Finding the biaxial strain in the (0001) plane that gives Zn2CdS3 (P3m1) a chosen density

The question is which biaxial strain in the (0001) plane brings the density of Zn2CdS3 (P3m1) to 4.36 g/cm³, within 0.01 g/cm³. Calculations with PBE in CP2K 2026.2 answer it. Runs are possible only at -2.4, -1.2, 0, +1.2 and +2.4 %.

Run one is at 0 %. It gives 4.25 g/cm³. The value so far is too low. It is known that stretching a crystal usually lowers its density. This points to -2.4 %. The run there gave 4.39 g/cm³.

The target is bracketed by -2.4 % and 0 %. The setting -1.2 % sits between them and gives 4.32 g/cm³. The results for -2.4 % and -1.2 % straddle 4.36 g/cm³. These settings are neighbours. Neither result is close enough. -2.4 % gives the nearest value, 4.39 g/cm³. A straight line between the two results meets the target near -1.9 %.